Uniaxial stress of Al4TeSe2S (P3m1) tuned by strain along [1-100] under uniaxial stress

Task: find the strain along [1-100] under uniaxial stress at which the uniaxial stress of Al4TeSe2S (P3m1) reached -0.7 GPa, within 0.1 GPa. Calculations were run with PBE+D3(BJ) in VASP 6.6.1. Only the settings -1.6, -0.8, +0.8 and +1.6 % were available for runs.

Started at +0.8 %. Result: 0.7 GPa.

The value so far was too high. Since more stretching needs more tensile stress, the next run used -1.6 %, on the side this pointed to, and gave -1.3 GPa.

The last two results, joined by a straight line, put the target near -0.88 %. The next run was at -0.8 %, the closest available, and gave -0.7 GPa.

The search ended here, since the result was inside the tolerance. Total: three runs.

The table below records every run, in the order in which it was carried out.

```
strain (%)  uniaxial stress (GPa)
0.8                           0.7
-1.6                         -1.3
-0.8                         -0.7
```